For PtRu (P4/mmm), which biaxial strain in the (001) plane gives a maximum zone-centre phonon frequency without LO shift of 215.3 cm⁻¹, within 0.6 cm⁻¹? Each run is a WC calculation in SIESTA. Runs can be made only at -1.6, -0.8, 0, +0.8 and +1.6 %. Settings in between cannot be run.

At +0.8 %, the first run gives 207.3 cm⁻¹. Too low. A single run cannot tell which way to go. The next run is at 0 %: 210.0 cm⁻¹. A straight line through the last two runs reaches the target at about −1.57 %. The nearest available setting is −1.6 %. It gives 215.7 cm⁻¹. That meets the tolerance, and the search stops after three runs.

The following table gives each run in the order it was made.

| strain (%) | max. phonon at Γ, no LO shift (cm⁻¹) |
|---|---|
| 0.8 | 207.3 |
| 0 | 210.0 |
| −1.6 | 215.7 |